Suppose we want the lattice parameter a of HfSnSe4 (single layer) to be 3.79 Å, give or take 0.01 Å. What share of Se replaced by S is needed? Calculations with PET-OMat-S, using UPET 0.3.1, will tell us. Each calculation has to use one of the settings listed here: 0, 37.5, 50, 75 and 100 %.

Our first calculation is at 100 %. The result is 3.65 Å. Because the first run was already at an extreme setting and came out too low, only settings in the other direction remain. We therefore move to 50 %, which gives 3.72 Å.

The last two runs define a straight line, which crosses the target near 0 %. The closest setting on offer is 0 %. It gives 3.79 Å. That falls within the tolerance, and the search is complete.